## Candidates for a given density from crystals of space group R-3m

This search covers 12 crystals of space group R-3m. The target is a density of 5.666 g/cm³, within 0.300 g/cm³. PBE calculations in the unnamed plane-wave code are run for one candidate at a time. The following table gives the mean atomic mass of all candidates. These values were available before the search.

| candidate | mean atomic mass (u) |
|---|---|
| Ga2As5 | 73.44 |
| B6Se | 20.55 |
| Mo2As | 88.94 |
| Li7Sb | 21.29 |
| Li3Pt3Sb2 | 106.20 |
| Si3Bi2Te2 | 108.20 |
| Au2S3 | 98.02 |
| RuSn3 | 114.30 |
| Y3Si2F | 56.98 |
| MgBr | 52.10 |
| LiOs | 98.58 |
| CsSc | 88.93 |

For crystals of space group R-3m, earlier results link the mean atomic mass and the density. Where the mean atomic mass is higher, the density is mostly higher. This guides the selection.

The search begins with Au2S3, which gives a density of 7.492 g/cm³. The value is above the target. The next candidate needs a lower mean atomic mass. Ga2As5 has 73.44 u and gives 5.747 g/cm³. Ga2As5 meets the target with 5.747 g/cm³. The search took two runs.